For Mo (bcc), we look for the isotropic strain that gives a pressure of −20.4 GPa within 0.8 GPa. Each run is a calculation with r2SCAN in the unnamed code. The setup permits calculations at +0.5, +1, +1.5, +2, +2.5 and +3 %, and no other values can be chosen.

Starting at +2.5 %, the value comes out as −17.2 GPa.

The value obtained so far is too high. Since compressing the lattice raises the pressure, the next run uses +3 %, which gives −20.0 GPa.

Since this is within the tolerance, the search is complete.